## Selection of a crystal with a target effective electron mass from crystals that contain magnesium

Among 9 crystals that contain magnesium, a crystal is sought whose effective electron mass equals 0.21 mₑ to within 0.01 mₑ. Candidates are calculated one after the other with PBEsol in VASP 6.6.1. Values of the minimum direct gap, known from earlier calculations, are tabulated below for all candidates.

```
candidate    structure  minimum direct gap (eV)
MgCdTeSe          Pmm2                     1.15
SrMg2AsP          P3m1                     1.85
Mg4AsCl5         P-62m                     2.48
Mg3Zn3Cd2O8         Cm                     0.60
Mg2Cd4Te5Se       Pmm2                     1.05
Mg4Te2SeS           Cm                     1.51
Mg4Cd3O7          Imm2                     1.18
MgAlGa3CdS8        R3m                     1.55
MgZn5S6             R3                     2.28
```

In earlier results for crystals that contain magnesium, the minimum direct gap and the effective electron mass mostly rise together: a larger minimum direct gap goes with a larger effective electron mass. This is used to select candidates. A first calculation for Mg4AsCl5 yields 0.30 mₑ. Since the value is too high, a candidate with a smaller minimum direct gap follows, namely SrMg2AsP with 1.85 eV. The calculation gives 0.37 mₑ. The result for SrMg2AsP does not follow the rule of thumb, as it moved away from the target. The minimum direct gap is therefore not all that matters, and the search is continued. Since the value is too high, a candidate with a smaller minimum direct gap follows, namely Mg2Cd4Te5Se with 1.05 eV. The calculation gives 0.10 mₑ. A straight line through the last two results puts the target at a minimum direct gap of about 1.38 eV. Of those left, Mg4Te2SeS comes nearest (1.51 eV), and it gives 0.21 mₑ. This identifies the crystal sought, after four runs.